In this example we search among 12 crystals that contain arsenic. The goal is a bulk modulus of 64 GPa, within 3 GPa. We run PET-OMAD-S calculations in UPET, one candidate after another.

Earlier calculations give the volume per atom of each candidate. The table below lists these values.

```
candidate,structure,volume per atom (Å³)
Al3GaAs3P,R3m,22.206
AlIn2Sb2As,I-4m2,30.530
In4SbAs2P,I-42m,28.919
GaIn4Sb3As2,R3m,30.815
Al2Ga2InAs4P,Cm,23.235
GaIn3As3N,Pmm2,23.185
Ga6SbAs2P3,C2,22.202
In3BAs2P2,R3m,23.107
AlGa2SbAs2,Imm2,24.709
RuAs4,P-1,18.779
LaRu2As2,I4/mmm,18.308
Al3As2P,P3m1,22.047
```

The volume per atom is a good guide here. For crystals that contain arsenic, earlier results show that a larger volume per atom mostly means a lower bulk modulus. We choose candidates with this in mind.

First we calculate Al3GaAs3P. The result is 69 GPa. The value lies above the target. The next candidate should have a larger volume per atom. In3BAs2P2 has 23.107 Å³, and it gives 68 GPa. The result is above what we want. We turn to GaIn3As3N, which has a larger volume per atom of 23.185 Å³. Its calculation gives 68 GPa. This result is too high. So we pick a crystal with a larger volume per atom. We choose AlGa2SbAs2, whose volume per atom is 24.709 Å³. It gives 58 GPa. A linear estimate from the last two results places the target near a volume per atom of 23.795 Å³. The closest remaining candidate is Al2Ga2InAs4P, at 23.235 Å³, giving 65 GPa. That is a match. The crystal meets the target of 64 GPa, and the search ends after five runs.